This memo reports a search for the share of Ga replaced by B at which GaAs (zinc blende) has a longitudinal speed of sound of 5.84 km/s, to within 0.10 km/s. All runs use PBEsol in VASP. Only the following settings can be checked: 0, 25, 50, 75 and 100 %.

Starting at 0 % yields 4.90 km/s. Too low at the extreme setting means every candidate left lies on one side of it. The next run uses 50 % and returns 5.88 km/s. Since this is within tolerance, the search ends after two runs. Between the runs, interpolation puts exactly 5.84 km/s at about 48.0 %.